For BiFeO3 (R3c), we look for the pressure that brings the band gap to 0.753 eV, allowing a tolerance of 0.010 eV. Each run is a calculation with PBE in VASP 6.6.1. The calculations are limited to a fixed set of settings, namely 0, 2.5, 5, 7.5 and 10 GPa, and no values in between are available.

Starting at 0 GPa, we find 1.036 eV. With the first run at one end of the range and its value too high, there is only one direction left to search. 5 GPa comes next and yields 0.904 eV.

A linear estimate from the last two runs puts the target at roughly 10.7 GPa. The nearest setting is 10 GPa, which gives 0.754 eV. With this the target of 0.753 eV is reached within the tolerance, and the search ends after three runs.

For reference, all of these runs are collected here in the order they were carried out.

| pressure (GPa) | band gap (eV) |
|---|---|
| 0 | 1.036 |
| 5 | 0.904 |
| 10 | 0.754 |